The question is which of 10 crystals of space group Cm has an effective hole mass of 6.41 mₑ, within 0.20 mₑ. I calculate the effective hole mass with LAK in VASP, one candidate at a time. Before these calculations, PBE serves to relax the crystal structures. We already have the minimum direct gap for every candidate from earlier calculations. They are:

```
candidate    minimum direct gap (eV)
Al4In4P7N                        0.5
AlGaIn3As5                       0.8
HfGeSn2N4                        2.0
Al2InSbAs2                       1.4
AlGa5N6                          2.9
Al2Ga2InAs5                      1.4
CaMgC4                           3.5
Ge2Sn2Te3Se                      0.6
MgZn2O3                          2.1
Al3InO6                          3.5
```

Among crystals of space group Cm, a larger minimum direct gap mostly goes with a larger effective hole mass, according to earlier results. That guides which candidate I try.

For Al4In4P7N, the first candidate, the effective hole mass comes out at 0.34 mₑ.

Since the result lies below the target, I pick CaMgC4, whose minimum direct gap is larger at 3.5 eV. It gives 6.51 mₑ.

This meets the target 6.41 mₑ within the tolerance, and the search ends with this crystal.